This page tracks a search for the biaxial strain in the (001) plane that brings the density of AlSb (zinc blende) to 4.408 g/cm³ within 0.008 g/cm³, with each run done in UPET at the PET-MAD-S 1.6+D3(BJ) level. Only the settings -3.6, -2.4, -1.2 and 0 % are available for runs, so the search is limited to these.

The first run, at 0 %, gives 4.244 g/cm³. Our current value is too low. Physics points the way here: stretching a crystal usually lowers its density. Following that, we moved to -1.2 % and obtained 4.290 g/cm³. The linear estimate from the last two runs is about -4.3 %. The closest setting we can use is -3.6 %, which yields 4.405 g/cm³. This lies within the tolerance of the target, so the search ends here, after three runs.